The strain normal to the plane of Sr2ZrTiO6 (Fm-3m) is to be brought to −0.7 %, within 0.2 %, by choosing the biaxial strain in the (111) plane. The calculations use VASP 6.6.1 with r2SCAN. Calculations can be done at -2, -1, +1 and +2 % and at no other setting.

At +2 %, the first run gives −1.4 %. It is known that a crystal that is stretched in a plane usually gets thinner across it. With the current value too low, the search continues at −1 %, which yields 0.8 %. The last two runs, joined by a straight line, point to about +1.0 %. At +1 %, the nearest setting available, the result is −0.7 %. The result lies close enough to −0.7 %, so the search stops after three runs.

For reference, the runs are listed below in the sequence in which they were performed.

| strain (%) | normal strain (%) |
|---|---|
| 2 | −1.4 |
| −1 | 0.8 |
| 1 | −0.7 |